# Tuning the band gap of HfSnPb2O6 (P4/mmm) by pressure

Target: band gap of HfSnPb2O6 (P4/mmm) at 2.473 eV ± 0.004 eV. Variable: pressure. Method PBE, program CP2K. Before the runs, all structures had been relaxed with r2SCAN. Runs are available only at 0, 5, 10, 15 and 20 GPa.

At 15 GPa: 2.482 eV.

Too high. One run does not show the direction, so a second run at 20 GPa: 2.486 eV.

From a linear fit to the last two runs, target near 3.7 GPa. Closest setting 5 GPa gives 2.445 eV.

Bracketed by 5 GPa and 15 GPa. Run at 10 GPa, in between: 2.471 eV.

The result is close enough to 2.473 eV. Search ends.